Question: at which pressure does the volume per atom of InAgO2 (R-3m) reach 13.676 Å³, within 0.090 Å³? Calculations with PBEsol in VASP are used to answer it. For this search, runs are limited to 0, 5, 10 and 20 GPa.

Run 1 is made at 0 GPa. Result: 14.659 Å³.

10 GPa is chosen next because the value so far is too high and pressure lowers the volume per atom. It gives 13.632 Å³. The result matches 13.676 Å³ within the tolerance. The search ends here.